Which pressure brings TiPt3Si4 (Pm) to the desired change in volume per atom

I looked for the pressure at which TiPt3Si4 (Pm) has a change in volume per atom of −1.9 %, allowing 0.1 % either way, using PBE in CP2K 2026.2. Runs are possible only at the following settings: 1.5, 3, 4.5 and 6 GPa.

The calculation at 4.5 GPa, the first of the series, gave −2.7 %.

This value is too low. As one run does not show which way to go, I tried 3 GPa next, which gave −1.8 %.

As this is within the tolerance, no further runs were needed. The search took two runs in total.

An interpolation between the runs puts the setting for exactly −1.9 % at about 3.17 GPa.